### Exercise: tuning the volume per atom of Ti3VW2N6 (Amm2) through the pressure

Our target is a volume per atom of 9.578 Å³ for Ti3VW2N6 (Amm2), with a tolerance of 0.009 Å³. The quantity to vary is the pressure. Calculations are done with PBE in VASP. Runs are possible only at the settings 0, 2, 4 and 6 GPa.

Start with a run at 0 GPa. This gives 9.635 Å³. The value so far is too high. We know that pressure lowers the volume per atom. This tells us which side to search. The next setting is 2 GPa, and it gives 9.573 Å³. This is within the tolerance. The search ends here.